**Finding a crystal with a set band gap among crystals of space group P3m1 that contain sulfur**

Which of 16 crystals of space group P3m1 that contain sulfur has a band gap of 2.10 eV, within 0.03 eV? To answer this, the band gap was calculated one candidate at a time using PBE0@PBE in GPAW. All calculations were done on structures that had previously been relaxed with rev-vdW-DF2.

For each candidate, the mean atomic mass is already known, as shown in the table below.

| candidate | mean atomic mass (u) |
|---|---|
| HfSeS | 97 |
| ZrPbS4 | 71 |
| HfSnSeS3 | 79 |
| WMo2Se2S4 | 74 |
| W2TeS3 | 99 |
| Mo4TeSe5S2 | 81 |
| PtSnSe2S2 | 89 |
| ZrSnS4 | 56 |
| Zr2SeS3 | 60 |
| SnSeS | 77 |
| W4TeSe5S2 | 110 |
| WMo2S6 | 63 |
| WSeS | 98 |
| HfPtSe2S2 | 99 |
| GeBi3SbS7 | 87 |
| ZrHfSeS3 | 74 |

Since earlier results for crystals of space group P3m1 that contain sulfur show that a higher mean atomic mass generally comes with a smaller band gap, this was used as a guide in the search.

Starting with ZrHfSeS3, the band gap comes out as 1.99 eV. Because the last result is too low, ZrPbS4 was taken next, as its mean atomic mass of 71 u is lower, and the calculation gives 1.51 eV. The value for ZrPbS4 moved away from the target instead of toward it, so the mean atomic mass is not the whole story, and further candidates were tried. Because the last result is too low, ZrSnS4 was taken next, as its mean atomic mass of 56 u is lower, and the calculation gives 2.53 eV. Drawing a straight line through the last two results, the target would be reached at a mean atomic mass of about 62 u, so the nearest remaining candidate, WMo2S6 (63 u), was calculated next and gives 2.10 eV. This value is sufficiently close to the target, so this crystal is the one the search was aiming for.